Using optB88-vdW in SIESTA, we work through 9 films that contain arsenic, one at a time, in search of an ionisation energy of 5.218 eV within 0.040 eV. A relaxation with PBE provides the crystal structures used here. The table below collects the band gap of every candidate from earlier calculations.

| candidate | crystal structure | film | band gap (eV) |
|---|---|---|---|
| AlGa2As3(010) | Imm2 | 18.3 Å | 1.04 |
| SrZn2As2(11-20) | P-3m1 | 6.4 Å | 0.65 |
| In2AsP(110) | I-42d | 6.4 Å | 0.66 |
| AlGa2As2N(010) | Imm2 | 3.8 Å | 0.85 |
| Ga2SbAs(11-20) | R3m | 6.4 Å | 0.23 |
| In2SbAs(100) | P-4m2 | 6.8 Å | 0.35 |
| GaInAs2(11-20) | P3m1 | 4.2 Å | 1.78 |
| AlGa2SbAs2(11-20) | P3m1 | 4.2 Å | 1.55 |
| BaGa2As2(010) | P2_1/c | 20.2 Å | 0.67 |

Earlier results for films that contain arsenic show that those with a larger band gap mostly have a higher ionisation energy. This guides the choice of candidates.

We begin with AlGa2As2N(010), which gives 4.582 eV.

Since the result is too low, the next candidate has a larger band gap. We choose GaInAs2(11-20) (1.78 eV) and obtain 5.451 eV.

Drawing a straight line through the two latest results, we expect the target at a band gap of about 1.53 eV. We take AlGa2SbAs2(11-20), at 1.55 eV the closest left, and obtain 5.215 eV.

The result matches the target within the tolerance, which identifies this crystal as the one sought.